Objective: the thickness of a film with (001) faces at which ScAg2 (I4/mmm) has a mean nearest-neighbour distance of 2.9298 Å, to within 0.0004 Å. Method: PET-OMat-S as implemented in UPET. Calculations are available only at the following settings: 4.5, 9, 13.5 and 17.9 Å.

Starting at 13.5 Å, the calculation returns 2.9286 Å. The value falls short of the target, and the direction of change is not yet known. A run at 9 Å gives 2.9297 Å. The target of 2.9298 Å is thus reached within tolerance after two runs.